At which biaxial strain in the (010) plane does the mean nearest-neighbour distance of Ta3Mn3Sb2 (Pmm2) come to 2.6194 Å, within a tolerance of 0.0030 Å? To answer this, a series of PBE calculations was run in the unnamed code. Calculations are available only at -2.4, -1.2, 0, +1.2 and +2.4 %, so the answer can be given only in terms of these settings.

At 0 %, the initial run produces 2.6027 Å. It is established that stretching a crystal usually moves its atoms apart. As the value found up to this point is too low, the search continued at +2.4 %, where the calculation gave 2.6307 Å.

From a straight line through the last two results, the target should be reached at about +1.4 %, and the run at the nearest available setting, +1.2 %, yields 2.6212 Å. This falls within the tolerance around the target of 2.6194 Å, so the search closes after three runs.